This section determines the pressure that brings the lattice parameter a of ScH4NF4 (I4/mcm) to 5.386 Å, to within 0.009 Å, using PBE+D3(BJ) as implemented in VASP 6.6.1. Calculations are available only at the settings 0, 2, 4 and 6 GPa.

At 0 GPa, the first calculation yields 5.521 Å. At this stage the value was too high. It is known that pressure usually shortens the lattice parameters. The search therefore turned to 2 GPa, and the result was 5.445 Å. A straight line fitted to the previous two runs crosses the target at about 3.6 GPa. The next calculation uses the closest available setting, 4 GPa, and yields 5.386 Å. That result is within the tolerance, and the search is complete after three runs.

Each run mentioned above appears in the table below, listed in the order of its calculation.

| pressure (GPa) | a (Å) |
|---|---|
| 0 | 5.521 |
| 2 | 5.445 |
| 4 | 5.386 |